The 12 candidates are crystals that contain titanium, and the aim is a shear modulus of 58 GPa within 5 GPa. Calculations use PET-OMAD-S in UPET, one candidate per run.

Values of formation energy from earlier calculations are given for each candidate in the table below.

| candidate | structure | formation energy (eV/atom) |
|---|---|---|
| Hf2Ti2VN5 | R-3m | -1.762 |
| Ti2Al5W | P4/mmm | -0.261 |
| Ti2P4Te | P-6m2 | 0.044 |
| Ti3NbGe4 | Pmmm | -0.493 |
| TiWSi4 | Cmme | -0.485 |
| TiGa | P4/mmm | -0.528 |
| Mg4TiN4 | P-43m | -0.684 |
| Zr3Ti3C2N4 | Pmm2 | -1.610 |
| Ti3NbSi2Ge2 | Pmmm | -0.511 |
| HfTiGe2 | Pmma | -0.527 |
| TiVRe | Imma | -0.242 |
| TiNb2N3 | P-6m2 | -1.463 |

The choice was guided by earlier results for crystals that contain titanium: where the formation energy is higher, the shear modulus is mostly lower. For Ti2Al5W, taken first, the shear modulus is 68 GPa. Above target, so the next candidate has a higher formation energy: TiVRe at -0.242 eV/atom, giving 59 GPa. This crystal is the one sought, and the search ends.